This search looks for the biaxial strain in the (0001) plane that brings the strain normal to the plane of Hf3WMo2C3N3 (P31m) to 0.64 % within 0.06 %. All runs use PBEsol in VASP. The available settings were limited to -2, -1, +1 and +2 %.

With the setting at -1 %, the first result is 0.32 %. With the value too low, the choice of the next setting follows from the fact that a crystal that is stretched in a plane usually gets thinner across it. It is -2 %, with a result of 0.65 %. Here the target of 0.64 % is met within the tolerance, after two runs in total. Between the runs, an interpolation places the setting for exactly 0.64 % near -1.97 %.